# Screen of crystals that contain arsenic by volume per atom

This section looks for a crystal among 12 crystals that contain arsenic whose volume per atom is 23.095 Å³, within 0.500 Å³. Candidates are calculated one after another with PBEsol in the unnamed code.

The mean atomic mass is already known for every candidate and is listed below.

```
candidate    structure  mean atomic mass (u)
Ga2SbAs           P3m1                  84.0
Cu3As            Pm-3n                  66.4
Li6AsPO8            Pm                  17.2
WAs2              C2/m                 111.2
NbAsO4             P-1                  38.6
Al3In2As2P3        R3m                  55.3
MgGeAs2          I-42d                  61.7
Ba8As4H2O       I4/mmm                  94.4
Ga2AsP              Pm                  61.3
AlGa2In3As6         P1                  80.0
Cd2Ge2AsP3          C2                  67.2
Eu3Zn6AsP5        P31m                  71.9
```

Within crystals that contain arsenic, earlier results point to a larger volume per atom for those with a higher mean atomic mass, in most cases. This serves as a guide in the search. Starting with AlGa2In3As6, the calculation gives 25.290 Å³. The result exceeds the target. Moving to a lower mean atomic mass, the next candidate is Cd2Ge2AsP3 (67.2 u), which gives 22.785 Å³. With this result, the search has found its crystal.